Using MACE-MPA-0+D3(BJ) in MACE, we calculate the maximum zone-centre phonon frequency without LO shift of 11 crystals that contain selenium one at a time until we find one at 323.06 cm⁻¹, within 6.00 cm⁻¹. We start from the volume per atom of each candidate, which earlier calculations provide:

```
candidate,structure,volume per atom (Å³)
LaSc3Se6,Imm2,25.1
Zn3Hg3Te5Se,P3m1,30.9
Zr2SeS3,P-3m1,22.8
GaInTeSe,P-6m2,29.6
P8Se11O,P1,24.6
AlInSe3,R32,22.8
Zn2Cd4SeS5,P3m1,23.8
GaInSe2,P-3m1,27.5
ZrHf3Se2S6,Cm,22.3
InSbTeSe2,R3m,27.5
Sb2Te2Se,R-3m,29.8
```

Within crystals that contain selenium, earlier results link a larger volume per atom to a lower maximum zone-centre phonon frequency without LO shift in most cases. This relation shapes the choice of candidates. For the first candidate, InSbTeSe2, the result is 196.15 cm⁻¹. The target lies higher, so we went to a crystal with a smaller volume per atom: Zn2Cd4SeS5, at 23.8 Å³, which gives 320.28 cm⁻¹. The result lies close enough to 323.06 cm⁻¹, which makes this crystal the one we wanted. The search ended after two runs.